The biaxial strain in the (0001) plane at which the band gap of CdCl2 (R-3m) attains 4.51 eV, within 0.01 eV, was located by means of HSE06 calculations in PySCF. The crystal structures used in these calculations had previously been relaxed with r2SCAN+D3(BJ). Runs are available at -1.5, -0.75, 0, +0.75 and +1.5 % and at no other settings.

An initial calculation at -0.75 % returned 4.62 eV.

The value is too high, and one point alone does not indicate the direction of the trend. A second run at 0 % gave 4.56 eV.

The last two results, joined by a straight line, point to about +0.62 %. A calculation at the nearest available setting, +0.75 %, gave 4.51 eV.

The target is satisfied at +0.75 %, where the value is 4.51 eV. This required three runs.

The following table gathers every run mentioned in this section, arranged in the order in which each was made.

| strain (%) | band gap (eV) |
|---|---|
| -0.75 | 4.62 |
| 0 | 4.56 |
| 0.75 | 4.51 |